Matching a target density within a set of crystals of space group C2/m

Which of 11 crystals of space group C2/m has a density of 4.99 g/cm³ (tolerance 0.20 g/cm³)? Candidates are evaluated sequentially with SevenNet-0 in SevenNet.

Known values of mean atomic mass for all candidates are as follows.

| candidate | mean atomic mass (u) |
|---|---|
| Sr2ZrPbO6 | 57 |
| AlInCu2Sn2O8 | 45 |
| Hf2VWC4 | 80 |
| Hf2Ti3N5 | 57 |
| Sc6InN7 | 34 |
| Ti5SnN6 | 37 |
| Ba2LaTaO6 | 69 |
| Sr4TaRhO8 | 54 |
| Sc4AlInN6 | 34 |
| LuScSi2O7 | 35 |
| MnFe2CoNi8 | 58 |

For crystals of space group C2/m, a higher density is mostly found together with a higher mean atomic mass, according to earlier results. Candidates are chosen accordingly.

The first candidate, Hf2VWC4, gives a density of 11.99 g/cm³. Since the result is too high, the next candidate has a lower mean atomic mass. Sc6InN7, with 34 u, gives 4.92 g/cm³. With this result, the crystal matching the target of 4.99 g/cm³ is found.